# Matching a required effective hole mass among crystals of space group C2

Goal: an effective hole mass of 0.47 mₑ, within 0.07 mₑ, among 15 crystals of space group C2. Candidates are run singly with r2SCAN in VASP. The band gap of each candidate is known from earlier calculations and is listed below.

```json
[
  {"candidate": "GaIn3Te2Se2", "band gap (eV)": 0.500},
  {"candidate": "Al3InAg4Se8", "band gap (eV)": 1.333},
  {"candidate": "AlGaInSbAs2", "band gap (eV)": 0.521},
  {"candidate": "AlGa3Ag4Se8", "band gap (eV)": 1.013},
  {"candidate": "Sc6GaInN8", "band gap (eV)": 1.261},
  {"candidate": "SiGeSn2Se4S4", "band gap (eV)": 2.191},
  {"candidate": "Sc6TaNbO14", "band gap (eV)": 3.530},
  {"candidate": "Al3GaCd2Se8", "band gap (eV)": 2.340},
  {"candidate": "Si8GeSn3", "band gap (eV)": 0.491},
  {"candidate": "Cd2Ge2AsP3", "band gap (eV)": 0.931},
  {"candidate": "Al2GaIn5Te8", "band gap (eV)": 0.517},
  {"candidate": "WSnO5", "band gap (eV)": 2.695},
  {"candidate": "Zn3Si2GeP6", "band gap (eV)": 0.890},
  {"candidate": "Zn2Cd3Sn3O8", "band gap (eV)": 0.961},
  {"candidate": "Al2In4Sb3As3", "band gap (eV)": 0.588}
]
```

For crystals of space group C2, earlier results link a larger band gap to a larger effective hole mass in most cases. This trend guides which candidate comes next.

The first candidate is SiGeSn2Se4S4, with an effective hole mass of 0.86 mₑ. To bring the value down, Al3InAg4Se8 (band gap 1.333 eV, so smaller) is tried: 0.45 mₑ. That meets the target within the tolerance. This crystal is the one sought, and the search ends here.